Target effective electron mass in crystals of three elements

Which of 14 crystals of three elements has an effective electron mass of 0.328 mₑ, within 0.020 mₑ? The effective electron mass is calculated with PBEsol in VASP 6.6.1, one candidate at a time.

The minimum direct gap of every candidate has been calculated before. These values appear in the table.

```
candidate          minimum direct gap (eV)
HfGeO4 (P-42_1m)                      2.51
Ca2NCl (R-3m)                         2.24
Zn6Te5S (P31m)                        1.06
CaPbTe2 (R-3m)                        1.40
Ca2BrCl3 (P-6m2)                      4.03
LuAlO3 (P6_3/mmc)                     3.76
ZnCd2Te3 (Cmc2_1)                     0.78
GaAsO3 (R3m)                          3.34
MgPbS2 (Pmmn)                         1.44
LiTaSe3 (R3c)                         0.71
Al2InP3 (I-4m2)                       1.69
BaW2S6 (C2/m)                         0.82
Mg3HgS4 (P-4m2)                       1.77
Zr2Pb3O7 (I4/mmm)                     2.01
```

For crystals of three elements, minimum direct gap and effective electron mass mostly rise together in earlier results. A larger minimum direct gap thus points to a larger effective electron mass. This rule is limited to crystals of three elements.

The search begins with BaW2S6. The result is 0.525 mₑ. Since the result is too high, the next choice is LiTaSe3, with a smaller minimum direct gap of 0.71 eV. The calculation gives 0.339 mₑ. Its result lies within the tolerance of the target value, 0.328 mₑ. This crystal is the one sought.